For CdS (wurtzite), which biaxial strain in the (10-10) plane gives a maximum zone-centre phonon frequency without LO shift of 291.65 cm⁻¹ within 0.50 cm⁻¹? Calculations with vdW-DF-cx in SIESTA answer this. We can run at -1, 0, +1 and +2 % and at no other setting.

Start at 0 %. Result: 293.50 cm⁻¹. The value is above target. To find the direction, we run at −1 %. Result: 298.53 cm⁻¹. The result moved away from the target. Next run is on the opposite side: +1 %. It gives 291.38 cm⁻¹. This falls within the tolerance, and the search is done.

Table of all runs, in the order performed:

| strain (%) | max. phonon at Γ, no LO shift (cm⁻¹) |
|---|---|
| 0 | 293.50 |
| −1 | 298.53 |
| 1 | 291.38 |